**Searching crystals that contain magnesium for a target bulk modulus**

Among 9 crystals that contain magnesium, we seek one with a bulk modulus of 192.5 GPa, allowing a deviation of 3.0 GPa. Each candidate is calculated separately with SG4, using VASP.

Earlier calculations supply the volume per atom of the candidates, and the table below gathers these values.

| candidate | structure | volume per atom (Å³) |
|---|---|---|
| MgBe7C4 | P-43m | 7.49 |
| Mg2C | antifluorite | 13.26 |
| Mg2Al3GaO8 | R-3m | 9.72 |
| MgGa2O4 | spinel | 10.43 |
| MgAlGaO4 | Imma | 9.96 |
| Mg2AlGa3O8 | R-3m | 10.19 |
| Ca2MgO3 | P-3m1 | 12.18 |
| MgGeN2 | I-42d | 11.69 |
| MgAl2O4 | spinel | 9.47 |

Among crystals that contain magnesium, earlier results indicate that a larger volume per atom mostly goes with a lower bulk modulus, so the search was steered by the volume per atom of each candidate.

A first calculation, for Mg2AlGa3O8, returns 179.6 GPa. That result is too low, so the next candidate is a crystal with a smaller volume per atom: Mg2Al3GaO8, whose volume per atom is 9.72 Å³. It gives 188.3 GPa. The last two results, joined by a straight line, point to a volume per atom of about 9.49 Å³. Since MgAl2O4 comes nearest among those left, with 9.47 Å³, it is calculated next and gives 192.3 GPa. This crystal is therefore the one the search was looking for, found after three runs.